SrF2 (fluorite): tuning the density through the pressure

We seek the pressure at which SrF2 (fluorite) has a density of 4.32 g/cm³. A deviation of 0.04 g/cm³ is accepted. The density is calculated with SCAN, using GPAW 26.7.0. Only the settings 0, 5, 10, 15 and 20 GPa can be computed. Values between them are not available.

We begin at 10 GPa. The result is 4.79 g/cm³. The current value is too high. We recall that pressure raises the density. This points to 0 GPa as the next setting, and the calculation gives 4.32 g/cm³. The target of 4.32 g/cm³ is thus met. The search required two runs.